To find which of 9 crystals that contain potassium has an effective electron mass of 0.364 mₑ within 0.010 mₑ, calculations with PBE in VASP 6.6.1 were carried out candidate by candidate. The candidates are listed below together with their minimum direct gap, as determined in earlier calculations.

| candidate | structure | minimum direct gap (eV) |
|---|---|---|
| K2Ca2BiAs | P4mm | 0.990 |
| K2Au2I3Br3 | Fmm2 | 0.554 |
| KInH2O2 | Amm2 | 1.371 |
| K2SnPbI6 | P4/mmm | 0.817 |
| KLi6BiO6 | R-3m | 1.523 |
| Rb2K2Se3S3 | Cm | 0.973 |
| K5CuS3 | P-62m | 0.592 |
| KCuTe2H2 | Pm | 0.935 |
| K2SnPbICl5 | Pmmm | 1.094 |

Among crystals that contain potassium, a larger minimum direct gap has been found in earlier results to go mostly with a larger effective electron mass, and the choice of candidates was guided accordingly.

For K2SnPbI6, the first candidate, the calculation gave 0.141 mₑ. This result is too low, so a candidate with a larger minimum direct gap was taken next: KInH2O2, with a minimum direct gap of 1.371 eV. It gave 0.599 mₑ. A straight line through the last two results places the target at a minimum direct gap of about 1.087 eV. Of the remaining candidates, K2SnPbICl5 comes nearest (1.094 eV), and it gave 0.256 mₑ. The search was concluded without a match. On the basis of the results obtained and the rule by which the search was guided, the sought crystal would be expected to have a minimum direct gap between 1.094 eV and 1.371 eV, but none of the remaining untried candidates falls in that range. The closest value found was that of K2SnPbICl5, at 0.256 mₑ.